### Tuning the density of ZnPt (P4/mmm) through the biaxial strain in the (001) plane

To find out at which biaxial strain in the (001) plane the density of ZnPt (P4/mmm) equals 15.58 g/cm³ to within 0.02 g/cm³, a series of PBEsol calculations was run in GPAW 26.7.0. Only the settings -3.6, -2.4, -1.2 and 0 % were available for the runs.

At 0 %, the first calculation gives 15.48 g/cm³.

It is known that stretching a crystal usually lowers its density. As the current value was too low, this pointed towards −2.4 %, and that run returned 15.71 g/cm³.

The last two runs give a straight line that meets the target at roughly −1.0 %, and the run at the closest available setting, −1.2 %, gives 15.58 g/cm³.

As this falls within the allowed deviation from 15.58 g/cm³, the search stopped here, having taken three runs in total.

To give a complete picture, the runs are set out below in the same order in which they were made.

```
strain (%)  density (g/cm³)
0                     15.48
−2.4                  15.71
−1.2                  15.58
```